A search for a target lattice parameter b of ZrTaW2S8 (Pmm2) by adjusting the share of S replaced by Se

Using r2SCAN+D3(BJ) in VASP, we search for the share of S replaced by Se that gives ZrTaW2S8 (Pmm2) a lattice parameter b of 12.777 Å, within 0.020 Å. At settings other than 0, 12.5, 62.5, 75 and 100 %, no runs could be done.

At 0 %, the first calculation gives 12.252 Å. With the first run at the limit of the range and its value too low, only the settings on the far side were left to try. 62.5 % came next and gave 12.780 Å. With 12.780 Å at 62.5 %, the target is met after two runs. Exactly 12.777 Å would lie at about 62.1 %, based on interpolation between the runs.